For Sr2NbAlO6 (P4/mmm), which strain along [001] under uniaxial stress gives a uniaxial stress of -2.70 GPa? A result within 0.50 GPa counts. We find out with PBEsol in VASP. Only a fixed set of settings can be run: -2, -1, +1 and +2 %.

We start at +1 %. The result is 2.31 GPa. With the value too high, we look to what we know: more stretching needs more tensile stress. This points to -2 %, which gives -5.54 GPa.

A straight line through the last two runs reaches the target at about -0.9 %. The nearest available setting is -1 %. It gives -2.62 GPa. The search ends here, after three runs, since this result meets the target within the tolerance.

Here are all the runs from above, in the order in which they were done.

| strain (%) | uniaxial stress (GPa) |
|---|---|
| 1 | 2.31 |
| -2 | -5.54 |
| -1 | -2.62 |